Searching crystals of space group P4_2/mnm for a target maximum zone-centre phonon frequency without LO shift

Among 11 crystals of space group P4_2/mnm, I want one whose maximum zone-centre phonon frequency without LO shift is 283.9 cm⁻¹, within 20.0 cm⁻¹. I run r2SCAN in VASP 6.6.1, one candidate after another.

The volume per atom of every candidate is already known from earlier calculations. I list them here.

<table>
<tr><th>candidate</th><th>volume per atom (Å³)</th></tr>
<tr><td>AlAs</td><td>23.94</td></tr>
<tr><td>MgO</td><td>12.29</td></tr>
<tr><td>Ge</td><td>25.97</td></tr>
<tr><td>AlP</td><td>21.42</td></tr>
<tr><td>TaO2</td><td>11.76</td></tr>
<tr><td>TiS2</td><td>19.64</td></tr>
<tr><td>TiO2</td><td>10.44</td></tr>
<tr><td>CdO</td><td>17.21</td></tr>
<tr><td>VO2</td><td>9.65</td></tr>
<tr><td>GaN</td><td>11.96</td></tr>
<tr><td>TiSe2</td><td>22.78</td></tr>
</table>

Among crystals of space group P4_2/mnm, a larger volume per atom has mostly gone with a lower maximum zone-centre phonon frequency without LO shift in earlier results. This guides my choice.

1. VO2 comes first. It gives 642.4 cm⁻¹.
2. Too high. Moving to a larger volume per atom, the next choice is TiSe2 (22.78 Å³), which yields 312.8 cm⁻¹.
3. A straight line through the last two results puts the target at a volume per atom of about 23.93 Å³. Of those left, AlAs comes nearest, at 23.94 Å³. It gives 379.2 cm⁻¹.
4. The result for AlAs moved away from the target, against the rule of thumb. So the volume per atom is not all that counts. I continue. Since the value is too high, the search moves to a larger volume per atom. For Ge, with 25.97 Å³, 294.9 cm⁻¹ is obtained.

That is the crystal sought. I needed four runs to find it.